A density of states at the Fermi level of 0.493 states/eV per atom, within 0.020 states/eV per atom, is sought among 10 crystals of space group R3m. Candidates are calculated one after another with PBE in the unnamed code. The table lists the candidates with their volume per atom. The values come from earlier calculations.

| candidate | volume per atom (Å³) |
|---|---|
| GePb2C | 26.159 |
| AlInSbAs | 29.683 |
| In2PN | 21.001 |
| MnFe2Co2NiPdPt | 12.991 |
| In2SbP | 31.306 |
| Al4GeC2 | 14.694 |
| GeSn2C | 22.856 |
| Si9C | 18.469 |
| GaInSbAs | 30.070 |
| Al4SiC2 | 14.092 |

The search was guided by earlier results for crystals of space group R3m. In these, the density of states at the Fermi level is mostly lower where the volume per atom is larger.

The first calculation, for GePb2C, gives 0.294 states/eV per atom. The value is too low. The search moves to a smaller volume per atom. GeSn2C, with 22.856 Å³, gives 0.172 states/eV per atom. Contrary to the rule of thumb, GeSn2C gives a result further from the target. The volume per atom does not account for everything. The search continues. To bring the value up I need a smaller volume per atom, so I calculate Al4GeC2 (14.694 Å³) and find 0.246 states/eV per atom. This falls short of the target. MnFe2Co2NiPdPt is chosen next, since its volume per atom of 12.991 Å³ is smaller. The result is 1.185 states/eV per atom. The last two results define a straight line. It reaches the target near a volume per atom of 14.246 Å³. Al4SiC2, with 14.092 Å³, is closest. It yields 0.482 states/eV per atom. This crystal is the one sought. The search needed five runs in total.